Using GPAW with PBE, candidates among 8 crystals of three elements are calculated one by one until one has a minimum optical phonon frequency of 115 cm⁻¹, within 7 cm⁻¹. Listed here: bulk modulus for every candidate, taken from earlier calculations.

```
candidate              bulk modulus (GPa)
In2AsP (P-4m2)                       54.0
Cs5RbI6 (P2/m)                       10.1
GaAlSb2 (R3m)                        47.9
TiSiC2 (R3m)                        180.2
IrMoSi (half-Heusler)               216.8
Cs2SnCl6 (Fm-3m)                      8.8
Si4SnC5 (P3m1)                      188.4
ZrCoAs (half-Heusler)               152.4
```

Choice of candidate uses a trend from earlier results: among crystals of three elements, those with a higher bulk modulus mostly have a higher minimum optical phonon frequency. Beginning with Cs2SnCl6 gives 40 cm⁻¹. The result lies below the target. The next candidate therefore has a higher bulk modulus: In2AsP, at 54.0 GPa, which gives 58 cm⁻¹. By a straight-line estimate the target lies at a bulk modulus of about 197.1 GPa. Next is Si4SnC5 (188.4 GPa), the closest left: 102 cm⁻¹. To bring the value up, IrMoSi is chosen (bulk modulus 216.8 GPa, higher). Result: 237 cm⁻¹. Stopping here. Between 188.4 GPa and 216.8 GPa is where the bulk modulus of the wanted crystal should be, judging by the results and the search rule, yet every remaining candidate falls outside that range. Si4SnC5 came closest, with 102 cm⁻¹. The target was 115 cm⁻¹.